A target band gap of 4.61 eV, with a tolerance of 0.02 eV, is set for SiGeO4 (P2_1/c). The required biaxial strain in the (001) plane is located by calculations with mBJ in VASP 6.6.1. The geometries used here were obtained from an earlier relaxation with r2SCAN. The available settings are limited to 0, +0.75, +1.5 and +2.25 %.

A first run is made at 0 % and gives 4.89 eV. The first run was made at one end of the available settings, and its value was too high. Only settings on one side remain, so +0.75 % was run next. It gave 4.77 eV. The last two runs, joined by a straight line, point to about +1.75 %. The nearest setting that can be used is +1.5 %, where 4.67 eV is found. A linear estimate from the last two runs places the target at about +1.95 %. The run is made at +2.25 %, the nearest available setting, and gives 4.57 eV. No setting gives a result within the tolerance. The target of 4.61 eV lies between the results for the neighbouring settings +1.5 % and +2.25 %, but neither is close enough. The closest is +2.25 %, with 4.57 eV. A straight line between the two results reaches 4.61 eV at about +1.95 %.